The band gap of H7C11N (P2_1/c) depends on the pressure. Runs with LDA in CP2K are used to find where it comes to 2.05 eV, within 0.01 eV. The geometries are those obtained by relaxing each crystal with HSE06+D3. Runs can only be done at 0, 1, 2 and 4 GPa. Nothing in between is available.

At 0 GPa, the first calculation yields 2.18 eV. With the first run at an extreme setting giving too high a value, there was only one way to go, and 1 GPa was run next, giving 2.11 eV.

The linear estimate from the last two runs puts the target near 1.9 GPa. We run at 2 GPa, the closest setting, and obtain 2.05 eV. This lies within the tolerance, and the search ends.